Let's find the share of In replaced by Al at which the formation energy of ScInN2 (C2/m) hits -1.034 eV/atom, within 0.030 eV/atom. We use VASP with r2SCAN for each run. The settings we can run are 0, 33.3, 66.7 and 100 %, and those are the only ones available to us.

Starting at 66.7 %, we get -1.452 eV/atom. Too low so far, and one run doesn't tell us the direction. We try 100 % next and get -1.704 eV/atom. Putting a straight line through the last two results puts the target at roughly 11 %. The closest setting is 0 %, and there we get -1.039 eV/atom. Close enough, so no further runs are needed.